For GePbC2 (P3m1), the pressure is sought at which the volume per atom equals 14.8 Å³ within 0.1 Å³. All runs use rev-vdW-DF2 in VASP 6.6.1. Of all possible settings, only 0, 1, 2 and 4 GPa are covered by calculations.

A first calculation at 0 GPa returns 15.5 Å³. So far the result is too high, and pressure lowers the volume per atom. The search therefore moves to 2 GPa, which gives 15.1 Å³.

Drawing a straight line through the two latest results puts the target near 3.5 GPa. At 4 GPa, the nearest setting, the result is 14.8 Å³. Here the result is close enough to 14.8 Å³ to fall within the tolerance, which ends the search.